Search for a target density among crystals of two elements

Among 14 crystals of two elements, we seek one with a density of 8.49 g/cm³ within 0.50 g/cm³. The density is calculated for one candidate at a time with WC in GPAW.

For every candidate, the mean atomic mass is available beforehand and is summarized in the table.

| candidate | mean atomic mass (u) |
|---|---|
| SnO2 (P4_2/mnm) | 50.2 |
| NaN3 (R-3m) | 16.3 |
| Na3Au (Fm-3m) | 66.5 |
| YZn (CsCl type) | 77.1 |
| CaIr2 (cubic Laves) | 141.5 |
| PbTe (CsCl type) | 167.4 |
| InAs (zinc blende) | 94.9 |
| BP (zinc blende) | 20.9 |
| Cu7Si (Fm-3m) | 59.1 |
| CuPt (R-3m) | 129.3 |
| WSi2 (I4/mmm) | 80.0 |
| HfO2 (P4_2/mnm) | 70.2 |
| AuPt (P4/mmm) | 196.0 |
| SiGe (P3m1) | 50.4 |

Earlier results for crystals of two elements show that those with a higher mean atomic mass mostly also have a higher density. This tendency guides the choice of candidates.

1. For the first candidate, HfO2, the calculation yields 9.29 g/cm³.
2. This result is too high, so a crystal with a lower mean atomic mass is chosen next: Cu7Si, with a mean atomic mass of 59.1 u. It gives 8.47 g/cm³.

Its result meets the target of 8.49 g/cm³, so this is the crystal that was looked for.